At which share of Cl replaced by Br does the lattice parameter b of SbAsI3Cl3 (single layer) reach 7.59 Å, within 0.01 Å? I answer this with PBE calculations in VASP 6.6.1. Runs are available at 0, 33.3, 50, 83.3 and 100 % and at no other settings.

The first run, at 83.3 %, gives 7.47 Å. This is too low. A single run does not tell me the direction, so I add a run at 50 % and get 7.53 Å. That moved toward the target without reaching it. The next run is further on, at 33.3 %, and gives 7.59 Å. This result lies within the tolerance of the target, and I stop after three runs.

The table below lists every run described above, in the order I made them.

| share replaced (%) | b (Å) |
|---|---|
| 83.3 | 7.47 |
| 50 | 7.53 |
| 33.3 | 7.59 |